Search over biaxial strain in the (010) plane for a target strain normal to the plane of MgSiO3 (C2/c)

At which biaxial strain in the (010) plane does the strain normal to the plane of MgSiO3 (C2/c) reach -0.324 %, within 0.070 %? PBE calculations in VASP 6.6.1 answer this. The answer is limited to the computed settings, which are -1, -0.5, +0.5 and +1 %.

At -1 %, the starting point, the result is 0.757 %.

The current result is too high, and a crystal that is stretched in a plane usually gets thinner across it. The search therefore moves to -0.5 %. This gives 0.375 %.

The last two results, joined by a straight line, point to about +0.41 %. At +0.5 %, the nearest setting, the result is -0.359 %.

With -0.359 % at +0.5 %, the result is within tolerance, and the search ends after three runs.